### Matching a target maximum zone-centre phonon frequency without LO shift among crystals that contain indium

The aim is to find, among 12 crystals that contain indium, one whose maximum zone-centre phonon frequency without LO shift is 380 cm⁻¹ within 10 cm⁻¹. Candidates are done one at a time, with PBEsol in VASP 6.6.1. The table below gives the mean nearest-neighbour distance of each candidate, taken from earlier calculations.

| candidate | mean nearest-neighbour distance (Å) |
|---|---|
| LiInSe2 (I-42d) | 2.545 |
| HfInAu (half-Heusler) | 2.763 |
| Ga4InP5 (I-4) | 2.374 |
| In3Au (Pmm2) | 3.125 |
| Li2LaIn (Heusler) | 3.044 |
| AlGaInP3 (Imm2) | 2.397 |
| In5As3P2 (R3m) | 2.587 |
| Al3InSb4 (R3m) | 2.684 |
| InPtSn (half-Heusler) | 2.773 |
| Sc2Al3InN6 (P-3m1) | 2.119 |
| AlIn2P3 (Imm2) | 2.424 |
| InCuAgPd (P3m1) | 2.682 |

The candidates are crystals that contain indium. In earlier results for such crystals, a larger mean nearest-neighbour distance mostly went with a lower maximum zone-centre phonon frequency without LO shift. This rule guides the search. Li2LaIn goes first and gives 320 cm⁻¹. Since this falls short of the target, the search moves to a smaller mean nearest-neighbour distance. InPtSn has 2.773 Å and gives 138 cm⁻¹. Against the rule of thumb, InPtSn moved the result further from the target. The mean nearest-neighbour distance alone does not settle it. The search continues. Since the value is too low, a crystal with a smaller mean nearest-neighbour distance is chosen next. This is Ga4InP5, with 2.374 Å, and it gives 375 cm⁻¹. This crystal is the one sought. No further candidates need checking.